The task is to pick out, from 12 crystals that contain gallium, one with a formation energy of -0.634 eV/atom within 0.070 eV/atom. The candidates are calculated singly with SevenNet-l3i5 in SevenNet.

For each candidate, the mean nearest-neighbour distance is known from calculations done before. The values are:

```
candidate     structure  mean nearest-neighbour distance (Å)
GaAlN2           Pmn2_1                               1.9153
Al3Ga2Sb2P3         R3m                               2.4409
ScTiGa2O6            R3                               1.9683
AlGa4As4P         I-4m2                               2.4545
AlGaCu2O4         P-31m                               1.8980
ScGa2InO6            R3                               1.9992
AlGa7N8           F-43m                               1.9480
Ga4SbAsP2          Pmm2                               2.4464
ScGaInN3             Cm                               2.0477
Nb2GaC         P6_3/mmc                               2.3585
Ga2CuAgTe2S2         C2                               2.4515
AlGa3In2N6           Cm                               1.9799
```

Earlier results for crystals that contain gallium show that those with a larger mean nearest-neighbour distance mostly have a higher formation energy. We use this to guide the choice. We began with GaAlN2, whose formation energy comes out at -0.975 eV/atom. Too low. Going to a larger mean nearest-neighbour distance, we tried ScGaInN3 (2.0477 Å) and got -0.655 eV/atom. This is the one we were looking for, found after two runs.